### The mean nearest-neighbour distance of Al3InO6 (R3) as a function of biaxial strain in the (0001) plane, with a search for a target value

I look for the biaxial strain in the (0001) plane at which the mean nearest-neighbour distance of Al3InO6 (R3) comes to 1.9101 Å, within 0.0020 Å, using PBEsol in VASP. Only the settings -2, -1, 0, +1 and +2 % can be calculated here.

The first run, at -1 %, gives 1.8881 Å. Because stretching a crystal usually moves its atoms apart and the current value is too low, the next setting to try is +1 %. It gives 1.9092 Å. With this, the search is done. The result is within the tolerance, and it took two runs.